This search looks for the shear strain between [001] and [110] at which the mean nearest-neighbour distance of NaZn2Al2 (I4/mmm) comes to 2.6603 Å, within 0.0010 Å. Each run uses LDA in VASP 6.6.1. Only the values 0, +1.2, +2.4 and +3.6 % can be sampled in the calculations.

The starting point is +3.6 %. It gives 2.6500 Å. Run one used the outermost setting, and the value came out too low. The remaining settings are all on one side. The search moved to +1.2 %. This run gave 2.6625 Å.

The results at +1.2 % and +3.6 % bracket the target. A run at +2.4 %, between them, gives 2.6562 Å. None of the available settings fits. The target of 2.6603 Å lies between the results of the neighbouring settings +1.2 % and +2.4 %. Neither is close enough. The best is +1.2 %, which gives 2.6625 Å. By a straight line, the target would be reached at about +1.6 %.